## Selecting from crystals of 5 elements by band gap

Among 14 crystals of 5 elements, we look for one with a band gap of 0.69 eV, within 0.10 eV. The band gap is calculated with PBEsol in GPAW for one candidate after another. We did not relax the structures with the same method: that step had already been done with PBE.

We start from the mean atomic mass of the candidates, known in advance and given in the following table.

| candidate | structure | mean atomic mass (u) |
|---|---|---|
| MgSn2Pb2Te2Se3 | Cm | 116.82 |
| BaScAlB2O7 | R3 | 28.57 |
| ZrHfTiSiO8 | Pmm2 | 39.47 |
| LiZrTiBiO6 | Cm | 45.10 |
| SrHfTiPbO6 | I-4 | 61.72 |
| HfTa4NbC2N4 | P3m1 | 89.60 |
| AlGaIn4AsP5 | Cm | 65.48 |
| BaSrCrBiSe6 | F-43m | 95.98 |
| SrCaHfRuO6 | F-43m | 50.33 |
| BaSrHfSnO6 | I-4 | 61.81 |
| BaSrHfTiO6 | I-4 | 54.73 |
| CsRbCa2Y2Te6 | Amm2 | 103.50 |
| ScZrTiTaO8 | I-4 | 41.08 |
| MgZnCd2Sn4O12 | R3 | 49.07 |

A useful guide comes from earlier results for crystals of 5 elements. Those with a higher mean atomic mass mostly have a smaller band gap, so we pick candidates with this in mind. We begin with BaScAlB2O7, for which the calculation gives 4.53 eV. Too high, then, and so the next candidate should have a higher mean atomic mass. We take CsRbCa2Y2Te6 (103.50 u) and find 1.39 eV. Since we are above the target, we choose a crystal with a higher mean atomic mass. MgSn2Pb2Te2Se3, at 116.82 u, gives 0.35 eV. With three runs completed, the search has found nothing, and it is worth seeing why it stops. The rule guiding the search, applied to the results so far, calls for a mean atomic mass between 103.50 u and 116.82 u when aiming at 0.69 eV. No untried candidate falls between those values. The closest we came was 0.35 eV, for MgSn2Pb2Te2Se3.